At which share of Br replaced by I does the volume per atom of LiBr (rock salt) reach 22.96 Å³, to within 0.30 Å³? Calculations with LDA in Quantum ESPRESSO can answer that. Not every setting is open to calculation. Runs can be carried out at 0, 25, 50, 75 and 100 % only.

A first calculation is made at 0 %. It returns 18.71 Å³. With the first run at a limit of the range and its value too low, the remaining candidates all lie on one side. Trying 25 % next gives 20.30 Å³.

A straight line through the last two runs reaches the target at about 67 %. The nearest available setting is 75 %, which gives 23.16 Å³. With that, the target of 22.96 Å³ is met within the tolerance after three runs.